### Finding the share of Sb replaced by As that gives GaAlSb2 (R3m) a target lattice parameter a

Target: a lattice parameter a of 4.1576 Å for GaAlSb2 (R3m), within 0.0200 Å. The share of Sb replaced by As is varied. Runs use PBE in VASP 6.6.1. Runs are available only at 0, 25, 50, 75 and 100 %.

At 100 %, the first run gives 4.0757 Å. Since the first value was too low and came from an end setting, the search can only move one way. It moves to 50 %, which gives 4.2420 Å. A straight line through the two latest runs meets the target at about 75 %. At 75 %, the nearest setting, the run gives 4.1616 Å. That is close enough to 4.1576 Å. Search done after three runs.